The mean nearest-neighbour distance of LaN (rock salt) is to reach 2.8466 Å within 0.0200 Å. The share of N replaced by P needed is found by calculations with PET-OMAD-S in UPET 0.3.1. Calculations can be run at 0, 25, 50, 75 and 100 % and at no other settings.

First run at 75 % gives 2.9253 Å.

Too high. One run does not show which way to go, so a second run at 50 %: 2.8341 Å. With 2.8341 Å at 50 %, the target of 2.8466 Å is met after two runs.